At what thickness of a film with (100) faces does the electron affinity of HfO2 (P4_2/nmc) come to 2.263 eV, within a tolerance of 0.020 eV? Calculations with PBE in VASP are used to find out. Calculations for this entry are available only at 3.6, 5.4, 7.2 and 9 Å.

The search begins at 5.4 Å, where the result is 2.211 eV. The result is below what is sought. To learn which way the setting should change, a second calculation is done at 3.6 Å, which gives 2.254 eV. This meets the target of 2.263 eV within the tolerance, and the search is complete.